For TiVGe4 (F222), the strain along [100] under uniaxial stress is sought that brings the volume per atom to 15.34 Å³, within 0.02 Å³, using PBE calculations in Quantum ESPRESSO. No setting other than -1.6, -0.8, 0, +0.8 and +1.6 % can be run.

At 0 %, the first run yields 15.50 Å³.

The value so far is too high. Since stretching a crystal usually gives it more volume, the next run uses −1.6 %, which gives 15.34 Å³.

With 15.34 Å³ at −1.6 %, the target is met after two runs.